Sought is the crystal among 12 crystals with the cubic perovskite structure with a lattice parameter a of 3.932 Å, within 0.040 Å. The lattice parameter a is calculated one candidate at a time with PBEsol in Quantum ESPRESSO. The mean atomic mass, already known for each candidate, is listed below.

\begin{tabular}{lr}
\hline
candidate & mean atomic mass (u) \\
\hline
RbMnF3 & 39 \\
YScO3 & 36 \\
KZnF3 & 32 \\
BaTaO3 & 73 \\
NaNbO3 & 33 \\
SrHfS3 & 72 \\
CaTaO3 & 54 \\
CaPdH3 & 30 \\
ZrSnO3 & 52 \\
SrTaO3 & 63 \\
SnPbO3 & 75 \\
RbGeI3 & 108 \\
\hline
\end{tabular}

For crystals with the cubic perovskite structure, earlier calculations indicate that the lattice parameter a is mostly larger where the mean atomic mass is higher. Candidates are selected with this in mind.

The first candidate is BaTaO3, with a lattice parameter a of 4.077 Å. The result is too high. SrTaO3, whose mean atomic mass is lower at 63 u, follows and gives 4.019 Å. A straight line through the last two points meets the target at a mean atomic mass of about 48 u. The nearest remaining crystal is ZrSnO3 (52 u), which gives 4.128 Å. Contrary to the rule of thumb, ZrSnO3 lies further from the target, which shows that the mean atomic mass alone does not decide. The search goes on. Since the value is too high, RbMnF3 is calculated next for its lower mean atomic mass of 39 u. The result is 4.207 Å. RbMnF3 does not follow the rule of thumb, as its result moved away from the target. The mean atomic mass thus does not account for everything, and the search is continued. Since the value is too high, CaPdH3 is calculated next for its lower mean atomic mass of 30 u. The result is 3.676 Å. A linear estimate from the last two results places the target near a mean atomic mass of 34 u. The closest remaining candidate, NaNbO3 at 33 u, yields 3.941 Å. This matches 3.932 Å within the tolerance, so the search is concluded with this crystal.